Using PBE in GPAW, we calculate the formation energy of 13 crystals that contain magnesium one by one until we find a formation energy of −1.7616 eV/atom within 0.1000 eV/atom. From earlier calculations we have the following values of mean nearest-neighbour distance for the candidates.

| candidate | structure | mean nearest-neighbour distance (Å) |
|---|---|---|
| Mg2ZnCdSe4 | P4mm | 2.7203 |
| BaMgC2O6 | R-3m | 1.5407 |
| MgZnAl4O8 | F-43m | 1.9433 |
| MgGeN2 | P3m1 | 1.8985 |
| Mg2CuO3 | Immm | 2.1209 |
| MgZnSn2O6 | R3 | 2.0559 |
| Mg2SeS | R-3m | 2.6654 |
| MgSiO3 | R3c | 1.8260 |
| CaMg4Hf | P-6m2 | 3.0154 |
| Mg3WPb3Sb2O14 | P321 | 1.9749 |
| MgPbTeSe | R3m | 2.9500 |
| Li2MgSb | P6_3/mmc | 2.7807 |
| MgTl2C2 | P-3m1 | 2.3795 |

Earlier results for crystals that contain magnesium show that those with a larger mean nearest-neighbour distance mostly have a higher formation energy. We use this to decide which candidate to try next. We start with MgZnAl4O8 and obtain −2.7560 eV/atom. With the value too low, the next choice is MgTl2C2, which has a larger mean nearest-neighbour distance of 2.3795 Å and gives 1.2438 eV/atom. Drawing a straight line through the last two results, we expect the target at a mean nearest-neighbour distance of roughly 2.0517 Å. We take MgZnSn2O6 (2.0559 Å) and obtain −1.7879 eV/atom. That makes it the crystal we set out to find.